Finding the biaxial strain in the (110) plane that gives C (diamond) a wanted maximum zone-centre phonon frequency without LO shift

Here we search for the biaxial strain in the (110) plane that gives C (diamond) a maximum zone-centre phonon frequency without LO shift of 1310 cm⁻¹, within 4 cm⁻¹, using r2SCAN in the unnamed code. The choice is limited to -3, -1.5, 0, +1.5 and +3 %, the only settings at which runs can be made.

At 0 %, the first result is 1323 cm⁻¹. This is above the target, but one point does not give a direction. A second run at +3 % gives 1301 cm⁻¹. Draw a straight line through the last two results: it hits the target near +1.8 %. The nearest setting we can use is +1.5 %, and it gives 1312 cm⁻¹. The result is within the tolerance, so no more runs are needed. The search took three runs.